The share of Ru replaced by Ni at which AlRu (CsCl type) attains a given density

The task is to find the share of Ru replaced by Ni that brings the density of AlRu (CsCl type) to 6.85 g/cm³, within 0.10 g/cm³, with PBEsol calculations in the unnamed code. Calculations are available only at 0, 25, 50, 75 and 100 %.

At 25 %, the first run yields 7.59 g/cm³. The value exceeds the target, and the way to go is not yet known. A run at 75 % gives 6.59 g/cm³. Since the target falls between the results at 25 % and 75 %, the next run is at 50 %, which gives 7.12 g/cm³. The search ends without a match. The settings 50 % and 75 % are neighbours whose results bracket the target of 6.85 g/cm³, though both miss the tolerance. The closest result is that of 75 %, at 6.59 g/cm³, and a linear estimate puts the target at about 63 %.